Search for the pressure that yields a target volume per atom in Ba2TaBiO6 (R-3)

For Ba2TaBiO6 (R-3), the pressure yielding a volume per atom of 15.247 Å³ to within 0.070 Å³ is sought. CHGNet 0.3.0 calculations with the chgnet package are used for this purpose. The accessible settings were limited to 0, 3, 6, 9 and 12 GPa, and no intermediate values were considered.

An initial run at 0 GPa yields 16.296 Å³. The current value was too high. Given that pressure lowers the volume per atom, a run at 3 GPa was carried out, and 15.910 Å³ was found. The target is estimated at roughly 8.2 GPa by a straight line through the last two points. The calculation is performed at the nearest available setting, 9 GPa, giving 15.223 Å³. The tolerance is therefore satisfied, and the search was completed after three runs.